# Finding the strain along [0001] under uniaxial stress that gives AlGaSbAs (P3m1) a target uniaxial stress

At which strain along [0001] under uniaxial stress does the uniaxial stress of AlGaSbAs (P3m1) reach -0.86 GPa, within 0.20 GPa? Calculations with PET-OMAD-S in UPET 0.3.1 answer this. Calculations are available only at the following settings: -1.6, -0.8, +0.8 and +1.6 %.

A first calculation at +0.8 % yields 0.82 GPa. So far the result is too high. It is known that more stretching needs more tensile stress. The search therefore continues with -0.8 % and obtains -0.84 GPa. The search is complete, since the result now meets the target of -0.86 GPa within the tolerance. It used two runs.